## Screening crystals that contain silicon for a chosen maximum zone-centre phonon frequency without LO shift

Out of 14 crystals that contain silicon, which has a maximum zone-centre phonon frequency without LO shift of 1239 cm⁻¹, within 20 cm⁻¹? I computed candidates one after another with PBEsol in VASP.

Each candidate's mean nearest-neighbour distance, from earlier calculations:

| candidate | structure | mean nearest-neighbour distance (Å) |
|---|---|---|
| SiO2 | C222_1 | 1.62 |
| WSi2 | P6_422 | 2.56 |
| NbNiRuSi2 | I-4m2 | 2.40 |
| Cd2SiSnP4 | I-4 | 2.36 |
| SiGeO4 | P-42_1m | 1.80 |
| Si2GeC | Pmm2 | 2.08 |
| MoSi3C4 | P3m1 | 1.90 |
| Ca6SiSnO2 | P4/mmm | 2.55 |
| ZrSiO4 | P2_12_12 | 1.82 |
| Ga2SiS | I-42d | 2.39 |
| PdPtSi | I-4m2 | 2.45 |
| Sc2ZnSi | P4/mmm | 2.83 |
| Zr2TiSiO8 | I-4m2 | 1.78 |
| LuCu2Si2 | I4/mmm | 2.45 |

For crystals that contain silicon, previous calculations show mean nearest-neighbour distance and maximum zone-centre phonon frequency without LO shift mostly moving in opposite directions: a larger mean nearest-neighbour distance, a lower maximum zone-centre phonon frequency without LO shift. The choice follows from that.

1. First candidate Si2GeC, result 630 cm⁻¹.
2. As the value fell short of the target, SiO2, whose mean nearest-neighbour distance is smaller at 1.62 Å, was calculated next and gave 1239 cm⁻¹.

This crystal fits, so the search stops.